**Finding the biaxial strain in the (0001) plane at which Al2O3 (R-3c) reaches a target volume per atom**

Using LAMMPS 22 Jul 2025 with rigid-ion Morse, we search for the biaxial strain in the (0001) plane that gives Al2O3 (R-3c) a volume per atom of 8.68 Å³, accepting any result within 0.03 Å³ of this value. Only the settings -3, -1.5, 0, +1.5 and +3 % are admissible in the runs, which means that the search proceeds over these values alone.

Starting at 0 %, we obtain 8.34 Å³. As the current result is too low and stretching a crystal usually gives it more volume, the search continues on the side this indicates, with +3 %. That run gives 8.69 Å³. The result therefore agrees with the target of 8.68 Å³ within the tolerance, and no further runs are needed.